### Pressure as a control on the lattice parameter c of Cr2O3 (R-3c)

We ask at which pressure the lattice parameter c of Cr2O3 (R-3c) reaches 13.75 Å, within 0.01 Å, and answer with PBE calculations in GPAW. We treat the settings as a discrete list: 0, 2.5, 5, 7.5 and 10 GPa. A run at any value outside this list is not possible.

We start with 0 GPa and obtain 13.81 Å. The value so far is too high. Since pressure usually shortens the lattice parameters, we move to 2.5 GPa, which gives 13.79 Å.

A straight line through the last two runs reaches the target at about 7.5 GPa. The nearest available setting is 7.5 GPa, which gives 13.71 Å. If we draw a straight line through the last two results, it hits the target near 5.0 GPa. At 5 GPa, the nearest setting, we obtain 13.75 Å. That value lies close enough to the target, 13.75 Å, and we stop after four runs.